At which pressure does the minimum direct gap of Si7Ge3 (R3m) come to 0.926 eV, within 0.010 eV? This was determined from PBE calculations in GPAW 26.7.0. The available settings are limited to 0, 1.5, 3 and 6 GPa.

A first calculation was made at 0 GPa, giving 0.853 eV. A result that is too low at the edge of the range leaves only one direction open. Accordingly, 1.5 GPa was chosen next, giving 0.907 eV.

The direction was correct but the step was too short. At 3 GPa, further along, 0.957 eV is obtained. Between the adjacent settings 1.5 GPa and 3 GPa, the result passes through the target of 0.926 eV, but both values miss it by more than the tolerance. The best available setting is therefore 1.5 GPa, with 0.907 eV. A linear estimate puts the crossing at about 2.1 GPa.